For P (R-3m), we look for the pressure at which the volume per atom equals 20.1 Å³ within a tolerance of 0.5 Å³. The answer is found by running HSE06+D3 calculations in VASP at several settings. Runs can be carried out at 0, 2, 4 and 6 GPa and at no other settings.

The initial run is made at 0 GPa and gives 28.5 Å³. The value so far was too high, and since pressure lowers the volume per atom, the search moved to 2 GPa, which gave 22.5 Å³.

The last step went in the right direction but not far enough, so the next run is made further on, at 6 GPa, and gives 18.8 Å³. A linear estimate from the last two runs places the target near 4.6 GPa, so the next run is made at the nearest available setting, 4 GPa. It yields 20.2 Å³. With this the search was complete, since the result is within the tolerance.

Each run mentioned in this section appears in the table below, arranged in the order of execution.

| pressure (GPa) | volume per atom (Å³) |
|---|---|
| 0 | 28.5 |
| 2 | 22.5 |
| 6 | 18.8 |
| 4 | 20.2 |